**Matching a target elastic constant C11 within crystals that contain barium**

The study searches 9 crystals that contain barium for one with an elastic constant C11 of 71.74 GPa, within 9.00 GPa. We compute the elastic constant C11 for one candidate after another, using MACE-MPA-0 in MACE. From earlier calculations, the mean nearest-neighbour distance of each candidate is known:

```
candidate   structure  mean nearest-neighbour distance (Å)
BaZrO2            R3m                                2.194
BaZrAl4Au4       P4mm                                2.695
BaGaNi2Si        I4mm                                2.541
BaLiBi          P-6m2                                3.152
BaZr2PbO6      P4/mmm                                2.286
BaSrTa2O6      P4/mmm                                2.208
Ba2TiSnO6       Fm-3m                                2.187
BaTiSO2        P4/mmm                                2.302
BaPbP           P-6m2                                3.101
```

The choice follows a trend in earlier results for crystals that contain barium: a larger mean nearest-neighbour distance usually comes with a lower elastic constant C11.

Our first calculation, on BaZr2PbO6, returns 288.69 GPa.

Too high. The next candidate, BaPbP, has a larger mean nearest-neighbour distance (3.101 Å) and yields 57.14 GPa.

Since the value lies below the target, we choose a smaller mean nearest-neighbour distance and calculate BaZrAl4Au4 (2.695 Å), which gives 116.95 GPa.

The search rule, applied to the results so far, puts the mean nearest-neighbour distance of the wanted crystal between 2.695 Å and 3.101 Å. No remaining candidate has a mean nearest-neighbour distance in that window, so the screening stops here. The nearest value comes from BaPbP, with 57.14 GPa.